Setting biaxial strain in the (0001) plane to obtain a target minimum direct gap for InSe (R3m)

The question was which biaxial strain in the (0001) plane gave InSe (R3m) a minimum direct gap of 0.338 eV, within 0.030 eV. It was answered with calculations using rev-vdW-DF2 in VASP. Runs were possible only at the following settings: -3, -2, -1 and 0 %.

At 0 %, the first run gave 0.154 eV. The first run sat at one end of the range of settings and fell short of the target. With settings left on one side only, −2 % was chosen next. It gave 0.505 eV. From the last two runs, a linear estimate placed the target near −1.0 %. The nearest available setting, −1 %, gave 0.326 eV. With the result within the tolerance around the target of 0.338 eV, the search was complete after three runs.